Among 14 zirconium-doped crystals that contain germanium, a crystal with a change in volume per atom of 1.1 %, within 0.1 %, is sought. The candidates are calculated individually with PBEsol in the unnamed code.

Values of the distance to the site's neighbours, known from earlier calculations, are listed for all candidates below.

\begin{tabular}{lrrr}
\hline
candidate & crystal structure & defect & mean distance to neighbours (Å) \\
\hline
LaIr3Ge2 & P6/mmm & Zr-doped, cell of 36 atoms & 3.3661 \\
HfTiSi2Ge2 & F222 & Zr-doped, cell of 36 atoms & 2.8249 \\
Sc2Au2GeSn & P-4m2 & Zr-doped, cell of 24 atoms & 2.7068 \\
Ti5Ge3 & P6\_3/mcm & Zr-doped, cell of 32 atoms & 3.0527 \\
Ti2SiGe & P2\_1/m & Zr-doped, cell of 32 atoms & 2.6831 \\
W4Si5Ge3 & Cm & Zr-doped, cell of 36 atoms & 2.7106 \\
Hf2Ge & I4/mcm & Zr-doped, cell of 24 atoms & 3.1857 \\
Ti4Si3Ge & Fmmm & Zr-doped, cell of 32 atoms & 2.8189 \\
Sc5Ge3 & P6\_3/mcm & Zr-doped, cell of 32 atoms & 2.8511 \\
Hf4Co7Ge6 & Im-3m & Zr-doped, cell of 34 atoms & 2.7726 \\
YGe3 & Cmcm & Zr-doped, cell of 32 atoms & 2.9272 \\
Ti5Ge3O & P6\_3/mcm & Zr-doped, cell of 36 atoms & 2.6743 \\
W3Si5Ge & Fmm2 & Zr-doped, cell of 27 atoms & 2.6809 \\
Hf5Ge3 & P6\_3/mcm & Zr-doped, cell of 32 atoms & 3.1973 \\
\hline
\end{tabular}

Among zirconium-doped crystals that contain germanium, a larger distance to the site's neighbours has in earlier results mostly gone together with a smaller change in volume per atom. The search makes use of this tendency.

1. The first result, for Zr-doped Hf5Ge3, is 0.2 %.
2. Being too low, the last result points to a smaller distance to the site's neighbours. Zr-doped Ti5Ge3, with 3.0527 Å, is calculated next and gives 1.1 %.

With this result inside the tolerance, the crystal is identified and the search stops.